Calculations with r2SCAN in GPAW are run on 10 crystals of four elements in turn. The aim is a formation energy of -0.738 eV/atom. The tolerance is 0.070 eV/atom. The mean atomic mass of every candidate is already known and is listed below.

```json
[
  {"candidate": "TaMoCN", "structure": "P-6", "mean atomic mass (u)": 75.7},
  {"candidate": "NbAlCoPt", "structure": "Pmmm", "mean atomic mass (u)": 93.5},
  {"candidate": "Al2Ga2AsP3", "structure": "Pm", "mean atomic mass (u)": 45.2},
  {"candidate": "Hf2TaNbC4", "structure": "C2/m", "mean atomic mass (u)": 84.9},
  {"candidate": "Ba2ZnWS6", "structure": "Fm-3m", "mean atomic mass (u)": 71.6},
  {"candidate": "SiGe2SnO8", "structure": "P-1", "mean atomic mass (u)": 35.0},
  {"candidate": "Zn2Sn2TeSe3", "structure": "P4/mmm", "mean atomic mass (u)": 91.6},
  {"candidate": "Cu4SiGeS6", "structure": "P1", "mean atomic mass (u)": 45.6},
  {"candidate": "Ba2TiPbO6", "structure": "Amm2", "mean atomic mass (u)": 62.6},
  {"candidate": "GaAgHg2S4", "structure": "Pmn2_1", "mean atomic mass (u)": 88.4}
]
```

Earlier results for crystals of four elements show that those with a higher mean atomic mass mostly have a higher formation energy. This guides the choice of candidates.

1. Ba2ZnWS6 is calculated first. It gives -1.276 eV/atom.
2. The value is too low. Hf2TaNbC4 is calculated next, because its mean atomic mass of 84.9 u is higher. The result is -0.960 eV/atom.
3. Since the value is too low, the next crystal needs a higher mean atomic mass. Zn2Sn2TeSe3 has a mean atomic mass of 91.6 u. Its calculated value is -0.330 eV/atom.
4. The last two results define a straight line in mean atomic mass. This line meets the target near 87.3 u. GaAgHg2S4 is nearest to that, at 88.4 u, and gives -0.449 eV/atom.

Search outcome: no match. The wanted crystal should have a mean atomic mass between 84.9 u and 88.4 u, according to the results and the rule that guided the search. The remaining candidates all lie outside this range. Of the crystals computed, Hf2TaNbC4 came closest, with -0.960 eV/atom.